**Biaxial strain in the (001) plane as a control on the in-plane stress of MoB (Cmcm)**

At which biaxial strain in the (001) plane does the in-plane stress of MoB (Cmcm) come to -10.137 GPa, within 0.900 GPa? We answer this with rev-vdW-DF2 calculations in VASP 6.6.1. Runs are available at -1.6, -0.8, +0.8 and +1.6 % and at no other setting.

The search begins at -0.8 %, which gives -4.894 GPa. The value so far is too high. Since more stretching needs more tensile stress, the search moves to -1.6 %, which gives -10.067 GPa. This is within the tolerance, so the search ends.